### Matching a target shear modulus among crystals of two elements

The search looked for a shear modulus of 25 GPa, within 2 GPa, among 8 crystals of two elements. Each candidate was calculated in turn in SIESTA 5.4.2 at the optB88-vdW level. The volume per atom of each candidate, known from earlier calculations, was as follows.

```
candidate  structure  volume per atom (Å³)
TiN        rock salt                  9.63
HgF2        fluorite                 14.73
HfTe2           Pa-3                 30.08
AlF3            R-3c                 10.50
CoCl2      CdI2 type                 20.39
PbF2        fluorite                 17.89
HgTe       NiAs type                 29.35
SrF2        fluorite                 16.53
```

Earlier results for crystals of two elements showed that those with a larger volume per atom mostly had a lower shear modulus, and this guided the choice of candidates.

The calculation for SrF2, the starting candidate, gave 34 GPa. Too high. The search moved to a larger volume per atom and chose CoCl2, at 20.39 Å³, which gave 12 GPa. From the last two results, a straight line gave a volume per atom of about 18.11 Å³ for the target. PbF2, at 17.89 Å³, was the nearest remaining crystal and gave 26 GPa. The search ended here, since this was the crystal that had been sought.